Using PBEsol in VASP, we search for the biaxial strain in the (111) plane that gives CoSi (P2_13) a minimum optical phonon frequency of 189 cm⁻¹, within 1 cm⁻¹. Calculations were possible only at 0, +0.8, +1.6 and +2.4 %.

The search begins at +2.4 %, with a result of 182 cm⁻¹. Our first run used the outermost setting there is, and the value it gave is too low. That leaves just one side to explore, so we move on to +0.8 %, which yields 196 cm⁻¹.

A straight line through the last two runs reaches the target at about +1.60 %. The nearest available setting is +1.6 %, which gives 189 cm⁻¹. With this result inside the tolerance, we can stop the search.